# Which of the crystals of space group Cm has the band gap I want?

Here the task is to find, among 10 crystals of space group Cm, a crystal whose band gap is 0.366 eV, with a tolerance of 0.050 eV. Each candidate is calculated separately with r2SCAN+D4, running the unnamed code. Before these calculations, the structures had been relaxed with another method, namely PBE+D3(BJ). The following table gives the mean atomic mass of the candidates, which is known beforehand.

| candidate | mean atomic mass (u) |
|---|---|
| In8Se7S | 94.0 |
| In2Bi2As3Br3 | 111.2 |
| As4P3I3 | 77.3 |
| Al6Se5S | 49.1 |
| Bi4Sb2Te9 | 148.5 |
| Ga6Se5S | 70.4 |
| Al8Se7S | 50.0 |
| Ga8Se7S | 71.4 |
| Bi5SbTe8Se | 151.1 |
| In6Se5S | 93.0 |

Earlier results for crystals of space group Cm show that those with a higher mean atomic mass mostly have a smaller band gap. I use this to guide my choice.

I start with Ga6Se5S, whose band gap comes out at 1.410 eV.

That is too high, so I turn to a crystal with a higher mean atomic mass: Bi4Sb2Te9, at 148.5 u. It gives 0.345 eV.

That is within the tolerance, so this is the crystal I was looking for.